The question for Ga2SeS (single layer) is this: at which biaxial strain in its plane does its minimum direct gap come to 1.57 eV, within 0.03 eV? Calculations with PBE+SOC in GPAW will tell us. All crystal structures had first been relaxed with PBE, and the calculations were then carried out on those structures. The only settings at which we can run the calculation are 0, +1, +2 and +3 %.

At 0 %, the first calculation gives a value of 2.13 eV. The first run was made at one end of the range of settings, and its value came out too high. Only settings on one side of it are left to try, so we turn next to +1 %, which gives 1.94 eV. The straight line through the two most recent runs crosses the target at about +2.9 %. Taking the closest available setting, +3 %, we find 1.56 eV. This meets the target of 1.57 eV within the tolerance, which brings the search to an end.